Problem: find the strain along [001] under uniaxial stress for which the density of Ta3Nb5N8 (Imm2) equals 10.96 g/cm³ within a tolerance of 0.01 g/cm³. Calculations use PBE in VASP 6.6.1. Consider only -2.4, -1.2, 0, +1.2 and +2.4 %, since runs at any other setting are not possible here.

The first run, at +2.4 %, gives 10.69 g/cm³. With the value too low, the next setting is chosen on the side indicated by the fact that stretching a crystal usually lowers its density. This is +1.2 %, and the result is 10.76 g/cm³. A linear estimate based on the last two runs gives about -2.2 %. At -2.4 %, the nearest available setting, the result is 10.96 g/cm³. The value is accepted. In total, three runs were made.

For reference, every run is collected in the following table, in order of execution.

| strain (%) | density (g/cm³) |
|---|---|
| 2.4 | 10.69 |
| 1.2 | 10.76 |
| -2.4 | 10.96 |